Goal: a lattice parameter a of 5.957 Å for LaP (rock salt), within 0.010 Å, set by pressure. All runs are MACE-MPA-0 calculations in MACE. Only the following settings are available for runs: 0, 2, 4 and 8 GPa.

Starting at 0 GPa gives 6.057 Å.

Pressure usually shortens the lattice parameters. As the value is too high, 4 GPa is the next setting to try. It gives 5.952 Å.

This is close enough to 5.957 Å. The search is complete.

Between the runs, interpolation gives about 3.81 GPa for exactly 5.957 Å.